There are 17 crystals of space group Cm to choose from. We want one with a volume per atom of 17.0 Å³, give or take 0.9 Å³. Each candidate is calculated in turn with CHGNet 0.3.0 in the chgnet package.

We already know the mean atomic mass of all candidates. Here it is.

```
candidate    mean atomic mass (u)
AlGaIn2P4                    56.3
TiCrCN                       31.5
Ta3NbN4O4                    63.0
ScBN2                        20.9
Al2GaIn5N8                   50.6
MgZn2Be2O5                   25.3
Mg2CdO3                      34.8
Al3InAs3N                    54.3
AlGa5As6                     68.8
Cd5HgTe3Se3                 115.2
MgZn3O4                      35.6
Mg3ZnCd2Te6                  94.1
AlIn3As2P2                   72.9
Li4Nb4SO7                    34.0
W4MoN5                       90.1
W3MoSi5Ge3                   83.8
AlB4SbAs4                    49.2
```

The choice follows a trend seen in earlier results for crystals of space group Cm. In these crystals, the volume per atom mostly rises with the mean atomic mass. A higher mean atomic mass usually means a larger volume per atom.

We start with ScBN2. The result is 9.8 Å³. The result is below the target. We turn to a crystal with a higher mean atomic mass: AlB4SbAs4, at 49.2 u. Its result is 16.6 Å³. This is the crystal the search was looking for.